**Finding the strain along [0001] under uniaxial stress that gives Al4SbP3 (R3m) a chosen transverse strain**

The question: at which strain along [0001] under uniaxial stress does the transverse strain of Al4SbP3 (R3m) reach −0.226 %, within 0.050 %? Calculations with GFN1-xTB in tblite 0.8.0 answer it. Runs are available only at -2, -1, +1 and +2 %.

The starting point is +2 %. There the value is −0.446 %.

At this point the value is too low. A known fact helps here: a crystal that is stretched in one direction usually shrinks across it. It points the search toward −1 %. The value for −1 % is 0.243 %.

A linear estimate from the last two runs points to about +1.0 %. The closest setting we can use is +1 %. The result there is −0.227 %.

The result is close enough to −0.226 %. The search is complete after three runs.